I looked for the biaxial strain in the (11-20) plane at which the volume per atom of Sc3GaCu2O8 (R-3m) hits 11.303 Å³ (tolerance 0.030 Å³), using r2SCAN in the unnamed plane-wave code. Runs are only available at -3, -1.5, 0 and +3 %.

Starting at 0 %: 11.487 Å³. Stretching a crystal usually gives it more volume. With the current value too high, that points to -3 %, and the run there gives 11.098 Å³. The last two runs, joined by a straight line, put the target near -1.4 %. The closest available, -1.5 %, gives 11.290 Å³. That is within the tolerance, so the search stops here.

The runs described above, in order:

```
strain (%),volume per atom (Å³)
0,11.487
-3,11.098
-1.5,11.290
```